# Strain along [111] under uniaxial stress as a route to a target volume per atom in KMgH3 (cubic perovskite)

Which strain along [111] under uniaxial stress gives KMgH3 (cubic perovskite) a volume per atom of 12.51 Å³, within 0.01 Å³, is determined here by calculations with PBEsol in GPAW 26.7.0. Runs could be performed at -2.25, -1.5, -0.75 and 0 % and at no other settings.

To begin with, a run at -0.75 % gives 12.44 Å³.

The value so far was too low. Since stretching a crystal usually gives it more volume, the next run moved to 0 %, which gave 12.51 Å³. The result falls within the tolerance, which concluded the search.